Calculations with MACE-MPA-0 in MACE were made, one candidate at a time, to find which of 8 crystals of space group Fm-3m that contain fluorine had a Young's modulus of 70.9 GPa within 1.0 GPa.

The candidates, with their mean nearest-neighbour distance from earlier calculations, were as follows.

| candidate | mean nearest-neighbour distance (Å) |
|---|---|
| ZrNiF6 | 2.0127 |
| Cs2NaCrF6 | 2.2633 |
| Cs2NaMoF6 | 2.3687 |
| ZrZnF6 | 2.0429 |
| Cs2TlMoF6 | 2.4434 |
| K2NaCrF6 | 2.1973 |
| ZrCoF6 | 2.0436 |
| ZrMnF6 | 2.0560 |

Previous results for crystals of space group Fm-3m that contain fluorine indicated that the Young's modulus mostly fell as the mean nearest-neighbour distance rose, those with a larger mean nearest-neighbour distance having a lower Young's modulus. The search followed this. First, Cs2TlMoF6 was calculated: 22.3 GPa. The value was below the target. A smaller mean nearest-neighbour distance was needed, and ZrMnF6, at 2.0560 Å, gave 68.3 GPa. A linear estimate from the last two results pointed to a mean nearest-neighbour distance of about 2.0341 Å. The nearest remaining candidate was ZrZnF6 (2.0429 Å), which gave 78.0 GPa. Since the value exceeded the target, ZrCoF6, with its larger mean nearest-neighbour distance of 2.0436 Å, was taken next, giving 71.1 GPa. This was the crystal that was sought, and the search stopped after four runs.